## Finding the biaxial strain in the (001) plane that gives Zn6WO8 (Fm-3m) a chosen maximum zone-centre phonon frequency without LO shift

The goal is the biaxial strain in the (001) plane at which Zn6WO8 (Fm-3m) has a maximum zone-centre phonon frequency without LO shift of 610.1 cm⁻¹, to within 0.5 cm⁻¹. Each run uses LDA in the unnamed code. The available settings are -3, -2, -1 and 0 %. No others can be computed.

Start at 0 %. This gives 600.5 cm⁻¹. The value from the first run is too low. That run used an extreme setting, so every remaining setting lies on one side. We try −2 % next and get 605.4 cm⁻¹. The value moved toward the target but did not reach it. A run further on, at −3 %, gives 609.9 cm⁻¹. Close enough to the target of 610.1 cm⁻¹. The search ends after three runs.